Among 15 crystals that contain oxygen, one with a mean nearest-neighbour distance of 2.216 Å within 0.020 Å is sought. PBEsol calculations in SIESTA, one candidate at a time.

Mean atomic mass, already known, for each candidate:

```json
[
  {"candidate": "Al2GaInO6 (Cm)", "mean atomic mass (u)": 33},
  {"candidate": "Na2CO3 (C2/m)", "mean atomic mass (u)": 18},
  {"candidate": "RuSiO4 (Cmmm)", "mean atomic mass (u)": 32},
  {"candidate": "RbNb4O5F (P4/mmm)", "mean atomic mass (u)": 51},
  {"candidate": "LiNbO3 (R-3c)", "mean atomic mass (u)": 30},
  {"candidate": "Ga4CO4 (Cmc2_1)", "mean atomic mass (u)": 39},
  {"candidate": "NbWO5 (I4mm)", "mean atomic mass (u)": 51},
  {"candidate": "Ba2ZrPbO6 (P4/mmm)", "mean atomic mass (u)": 67},
  {"candidate": "KLaRu2O6 (P4/mmm)", "mean atomic mass (u)": 48},
  {"candidate": "HfTi2WO8 (Cm)", "mean atomic mass (u)": 49},
  {"candidate": "Lu2O3 (P-3m1)", "mean atomic mass (u)": 80},
  {"candidate": "NaYO2 (R-3m)", "mean atomic mass (u)": 36},
  {"candidate": "Sr2PbO4 (I4/mmm)", "mean atomic mass (u)": 64},
  {"candidate": "W2S3O3 (Cmmm)", "mean atomic mass (u)": 64},
  {"candidate": "Cs2CoO2 (I4/mmm)", "mean atomic mass (u)": 71}
]
```

The search is guided by earlier results for crystals that contain oxygen: where the mean atomic mass is higher, the mean nearest-neighbour distance is mostly larger as well. Al2GaInO6 first. Its mean nearest-neighbour distance comes out as 1.837 Å. Since the result falls short, the next pick has a higher mean atomic mass: Ba2ZrPbO6 at 67 u, yielding 2.271 Å. The value is above the target, so the next candidate has a lower mean atomic mass. This is Sr2PbO4 (64 u), which gives 2.201 Å. Close enough to 2.216 Å, so this is the crystal sought.